We search 13 films with (100) faces that contain arsenic for one with an ionisation energy of 4.778 eV to within 0.040 eV, running PBEsol calculations in VASP 6.6.1 one candidate at a time.

Earlier calculations give the mean nearest-neighbour distance of each candidate, listed below.

<table>
<tr><th>candidate</th><th>crystal structure</th><th>film</th><th>mean nearest-neighbour distance (Å)</th></tr>
<tr><td>Al5As4P(100)</td><td>I-4m2</td><td>6.0 Å</td><td>2.42</td></tr>
<tr><td>MgAs2O6(100)</td><td>P4_2/mnm</td><td>8.9 Å</td><td>1.82</td></tr>
<tr><td>Ga5As4P(100)</td><td>Imm2</td><td>6.0 Å</td><td>2.40</td></tr>
<tr><td>Si2Ge2AsN3O2(100)</td><td>–</td><td>10 Å, As at the surface</td><td>1.75</td></tr>
<tr><td>InBAsP(100)</td><td>Pmn2_1</td><td>7.4 Å</td><td>2.11</td></tr>
<tr><td>GaIn4As5(100)</td><td>I-4</td><td>9.5 Å</td><td>2.61</td></tr>
<tr><td>Al2InAsP2(100)</td><td>Imm2</td><td>4.0 Å</td><td>2.36</td></tr>
<tr><td>Ba2PbAs2(100)</td><td>Cmc2_1</td><td>4.5 Å</td><td>2.96</td></tr>
<tr><td>Ga2InAs2P(100)</td><td>Imm2</td><td>8.1 Å</td><td>2.43</td></tr>
<tr><td>Ga3SbAs2(100)</td><td>C2</td><td>18.5 Å</td><td>2.48</td></tr>
<tr><td>Ga3AsP2(100)</td><td>Cmc2_1</td><td>5.8 Å</td><td>2.34</td></tr>
<tr><td>In5SbAs4(100)</td><td>I-4m2</td><td>6.6 Å</td><td>2.66</td></tr>
<tr><td>Ga5SbAs2P2(100)</td><td>I-4m2</td><td>8.0 Å</td><td>2.41</td></tr>
</table>

Among films with (100) faces that contain arsenic, a larger mean nearest-neighbour distance has mostly gone with a lower ionisation energy in earlier results, which helps us decide what to try. The search begins with MgAs2O6(100), which gives 8.205 eV. With the result above the target, the next choice is Ba2PbAs2(100), which has a larger mean nearest-neighbour distance of 2.96 Å. Its result is 2.567 eV. A linear estimate from the last two results points to a mean nearest-neighbour distance near 2.51 Å. Among those left, Ga3SbAs2(100) is closest with 2.48 Å, and its result is 4.716 eV. From a straight line through the last two points, the target should sit at a mean nearest-neighbour distance of about 2.47 Å. Ga2InAs2P(100), at 2.43 Å, is the closest one left and gives 5.015 eV. After four runs, the search ends without a match. Judging by the results so far and the rule that guided the search, the crystal we want should have a mean nearest-neighbour distance between 2.43 Å and 2.48 Å, but none of the untried candidates falls in that range. The closest result came from Ga3SbAs2(100), at 4.716 eV.